Ca2TiVO6 (P4/mmm): adjusting pressure to reach a wanted lattice parameter a

At what pressure does the lattice parameter a of Ca2TiVO6 (P4/mmm) come to 3.8460 Å, within 0.0020 Å? Calculations with CHGNet 0.3.0 in the chgnet package will settle this. We should keep in mind that runs can only be made at the following settings: 0, 1.5, 3, 4.5 and 6 GPa.

The first calculation is done at 0 GPa. It gives 3.8763 Å. The value so far is too high. Since pressure usually shortens the lattice parameters, the next setting should lie on the side this indicates, and so we take 1.5 GPa, which gives 3.8656 Å. Treating the last two runs as lying on a straight line, the target falls at about 4.2 GPa. At 4.5 GPa, the nearest available setting, we find 3.8464 Å. The result is close enough to the target of 3.8460 Å, and no further runs are needed.